### Strain along [001] under uniaxial stress as a control on the volume per atom of Ti2Ta2NbVC6 (Amm2)

My aim in this section is to find the strain along [001] under uniaxial stress at which Ti2Ta2NbVC6 (Amm2) attains a volume per atom of 10.35 Å³, to within 0.01 Å³. The calculations were done with r2SCAN, using GPAW. The available data are limited to the settings -4.5, -3, -1.5 and 0 %.

The first run, at 0 %, gives 10.54 Å³.

It is known that stretching a crystal usually gives it more volume. With the current value too high, this points me towards −1.5 %, where the result is 10.44 Å³.

A linear estimate from the last two results places the target near −2.9 %. I therefore ran at −3 %, the closest setting available, which gives 10.34 Å³.

This meets the target of 10.35 Å³ within the tolerance, which concludes the search.